### Matching a target electron affinity within a set of films that contain tellurium

Our target is an electron affinity of 4.142 eV, within 0.050 eV, among 9 films that contain tellurium. Candidates are calculated one at a time with rSCAN in VASP. We used structures that had previously been relaxed with PBE.

The band gap of each candidate is known from earlier calculations and is listed below.

| candidate | crystal structure | film | band gap (eV) |
|---|---|---|---|
| Sb2Te2Se(010) | Pm | 14.7 Å | 0.48 |
| MgHg2Te2Se(100) | I-4m2 | 6.9 Å | 1.03 |
| TlMo3Te3(0001) | P6_3/m | 9.2 Å | 0.19 |
| MgTe(110) | zinc blende | 20.7 Å | 2.96 |
| Ge2SnTe2Se(11-20) | P3m1 | 4.2 Å | 0.97 |
| GeSnTeS(010) | Cm | 8.4 Å | 0.99 |
| RuTeSe(100) | Pmn2_1 | 9.9 Å | 0.17 |
| KInTe2(101) | I4/mcm | 11.4 Å | 1.54 |
| Ba2Te3(110) | I4_1md | 9.4 Å | 1.14 |

We are guided by earlier results for films that contain tellurium, in which a larger band gap mostly came with a smaller electron affinity. First in line is GeSnTeS(010). Its electron affinity is 3.977 eV. Being below the target, this calls for a candidate with a smaller band gap. Ge2SnTe2Se(11-20), at 0.97 eV, gives 4.017 eV. To bring the result up, we pick a crystal with a smaller band gap, namely Sb2Te2Se(010) (0.48 eV), and obtain 4.611 eV. None of the candidates left untried has a band gap between 0.48 eV and 0.97 eV, which is where the results and the search rule place the crystal we want. We therefore close the search without a match. Of all the crystals computed, Ge2SnTe2Se(11-20) came nearest, at 4.017 eV.